ZrTiI2N2 (Pmm2): the strain along [100] under uniaxial stress that gives a wanted band gap

Using Quantum ESPRESSO 7.5 and PBE+D2, we sought the strain along [100] under uniaxial stress at which the band gap of ZrTiI2N2 (Pmm2) comes to 0.282 eV, with a tolerance of 0.007 eV. All crystal structures had been relaxed with PBE+D3(BJ) before these calculations. The possible settings are -2.4, -1.6, -0.8 and 0 %, and no others.

The run at -1.6 % comes first and gives 0.325 eV. This exceeds the target, but a single run cannot show the direction. At 0 %, the second run yields 0.409 eV. A linear estimate from the last two runs puts the target at about -2.42 %, so we run the closest setting, -2.4 %, and get 0.278 eV. The result is within tolerance, which ends the search after three runs.